The task: find the pressure at which the volume per atom of NiO (rock salt) comes to 8.673 Å³, within 0.030 Å³. The runs use rigid-ion Morse in LAMMPS. For this search, the available settings are 0, 5, 10, 15 and 20 GPa. Values in between cannot be calculated.

At 0 GPa, the first run gives 9.193 Å³. Here the result is too high. It is known that pressure lowers the volume per atom. Following this, we try 10 GPa. It yields 8.781 Å³.

Right direction, too short a step. We go on to 15 GPa and get 8.612 Å³. Between 10 GPa and 15 GPa lies the target, 8.673 Å³. These two settings are neighbours. Yet neither result is within the tolerance. The nearer one is 15 GPa, giving 8.612 Å³. Drawing a straight line between them, the target is reached at about 13.2 GPa.